Calculations with PBEsol in VASP are performed on one candidate at a time to find which of 10 crystals that contain silver has an elastic constant C12 of 228.29 GPa, within 7.00 GPa. The formation energy of each candidate, known from earlier calculations, is listed in the following table.

| candidate | structure | formation energy (eV/atom) |
|---|---|---|
| Mg2InAgSe4 | I-42m | -0.788 |
| NiAgIr2 | P4/mmm | 0.413 |
| ZnAg | CsCl type | -0.062 |
| InAgS2 | R-3m | -0.387 |
| AgW4 | I4/mmm | 0.451 |
| LiGa2Ag | Heusler | -0.186 |
| MgAg2 | cubic Laves | -0.101 |
| YZnAgP2 | P3m1 | -0.715 |
| TiAg4S4 | I-42m | -0.478 |
| Cu3AgCl4 | P-43m | -0.403 |

In earlier results for crystals that contain silver, crystals with a higher formation energy were mostly found to have a higher elastic constant C12, and this was taken into account in choosing the next candidate.

The first crystal examined is LiGa2Ag, and its elastic constant C12 is 68.42 GPa. This result is too low, so a crystal with a higher formation energy is taken next: AgW4, with a formation energy of 0.451 eV/atom. It gives 243.55 GPa. The last two results, joined by a straight line, indicate a formation energy of approximately 0.395 eV/atom. The candidate closest to this, NiAgIr2 (0.413 eV/atom), gives 227.72 GPa. This crystal is therefore the one that was sought, and the search was concluded after three runs.